You wanted to know which of the 14 crystals of four elements has a formation energy of -0.6960 eV/atom, within 0.1000 eV/atom. Since the formation energy has to be calculated for one candidate at a time, I ran them one after another with PBE in Quantum ESPRESSO. For each candidate, the mean nearest-neighbour distance is known from earlier calculations. Here they are:

```
candidate,mean nearest-neighbour distance (Å)
LiTi2AlO6 (Pmm2),1.802
Ta3MoSi4Ge4 (I4mm),2.707
AlGaIn2Se6 (P-6m2),2.605
YScAlN3 (I4mm),2.069
TaNbCN (P4/mmm),2.221
Sr2HfTiO6 (Pmm2),2.097
AlNiCuRh (F-43m),2.545
Zr2Si3GeN8 (C2/m),1.890
GaIn2BiS6 (R3),2.548
NbCoRuMo (Pmmm),2.700
Li2WGeO6 (R-3),1.927
ZrTiPb2O6 (Imm2),2.044
Al3BAs2P2 (Pmm2),2.300
InBSbP (P3m1),2.501
```

The choice was guided by earlier results for crystals of four elements, where those with a larger mean nearest-neighbour distance mostly also have a higher formation energy. My first choice was NbCoRuMo, and its formation energy turned out to be -0.0098 eV/atom. This was too high, which called for a smaller mean nearest-neighbour distance. I chose InBSbP at 2.501 Å, and the result was 0.1023 eV/atom. InBSbP did not behave as the rule of thumb suggested and moved the result away from the target. Evidently the mean nearest-neighbour distance is not the whole story, and I kept going. To bring the value down, the next candidate needed a smaller mean nearest-neighbour distance, so I took Al3BAs2P2 (2.300 Å), which gave -0.3008 eV/atom. On a straight line through the previous two points the target falls at a mean nearest-neighbour distance of about 2.103 Å. Taking the nearest candidate left, Sr2HfTiO6 (2.097 Å), gave -3.2369 eV/atom. A straight line through the last two results puts the target at a mean nearest-neighbour distance of about 2.273 Å. Of the crystals left, TaNbCN comes nearest, at 2.221 Å, and it gave -0.7837 eV/atom. This is therefore the crystal the search was meant to find, reached after five runs.